## Finding the strain along [111] under uniaxial stress at which CrRh3 (Cu3Au type) reaches a given maximum atomic spin moment

At which strain along [111] under uniaxial stress does the maximum atomic spin moment of CrRh3 (Cu3Au type) come to 1.769 μB, within 0.005 μB? This is found out here by a series of calculations with PBEsol, carried out in VASP. The choice of settings is limited, since a run can be set up only at 0, +1.2, +2.4 and +3.6 %.

A value of 1.703 μB is found in the first run, which is made at +1.2 %.

This value is too low. From a single run it cannot be told in which direction to go, so a second run is made at 0 %. It gives 1.673 μB.

From the last two runs, a straight line gives about +3.8 % for the target. The closest available setting, +3.6 %, is chosen, and 1.772 μB is found.

The difference from the target, 1.769 μB, is now within the tolerance, so the search can be ended.

The runs are collected in the following table in the order in which they were carried out.

```
strain (%)  max. spin moment of an atom (μB)
1.2                                    1.703
0                                      1.673
3.6                                    1.772
```